Using PBEsol in VASP, we calculate the effective electron mass of 11 crystals of space group Cm in sequence until one reaches 0.08 mₑ within 0.01 mₑ. The candidates and their band gap, as obtained in earlier calculations, are:

| candidate | band gap (eV) |
|---|---|
| Cd3PbTe2Se2 | 0.784 |
| B4Sb2AsP | 0.568 |
| As2PN5 | 1.885 |
| Cd4HgTe5 | 0.325 |
| MgZn2Cd2O5 | 0.431 |
| Cs2IBrO6 | 3.082 |
| InPN2O | 2.257 |
| Al4GaBN6 | 3.840 |
| CaMg2CdSe4 | 1.889 |
| B3AsP2 | 0.885 |
| YSc4AlGaN7 | 0.313 |

Among crystals of space group Cm, previous calculations indicate that those with a larger band gap tend to have a larger effective electron mass. The search uses this trend.

The search begins with Cd4HgTe5. Its calculated effective electron mass is 0.03 mₑ. Too low: the next candidate needs a larger band gap. B4Sb2AsP, at 0.568 eV, yields 0.30 mₑ. Since the value lies above the target, we choose MgZn2Cd2O5, a crystal with a smaller band gap (0.431 eV). It returns 0.11 mₑ. No remaining candidate has a band gap in the expected range of 0.325 eV to 0.431 eV, a range that follows from the results and the search rule together. The search therefore stops after three runs. The closest result is 0.11 mₑ, for MgZn2Cd2O5.